Finding the biaxial strain in the (001) plane for a set density in NiSi2 (fluorite)

At which biaxial strain in the (001) plane does the density of NiSi2 (fluorite) come to 4.69 g/cm³, within 0.01 g/cm³? Calculations with MACE-MPA-0 in MACE 0.3.16 answer this. Runs are possible at -0.75, 0, +0.75 and +1.5 % only.

At -0.75 %, the first calculation gives 4.75 g/cm³. So far the result is too high, and stretching a crystal usually lowers its density. The next run therefore uses +0.75 % and yields 4.69 g/cm³. This meets the target of 4.69 g/cm³ within the tolerance, so no further run follows.